At which strain along [001] under uniaxial stress does the mean nearest-neighbour distance of FeNiPt2 (P4/mmm) reach 2.6488 Å, within 0.0020 Å? This is answered with PBE calculations in VASP. Calculations can be carried out only at the following settings: -2.4, -1.2, 0, +1.2 and +2.4 %.

Starting at -1.2 %, the result is 2.6578 Å. At this stage the value is too high. Given that stretching a crystal usually moves its atoms apart, -2.4 % is the setting to try next, and it gives 2.6482 Å.

The search is complete, since this value is within the tolerance. For exactly 2.6488 Å, interpolation between runs gives about -2.33 %.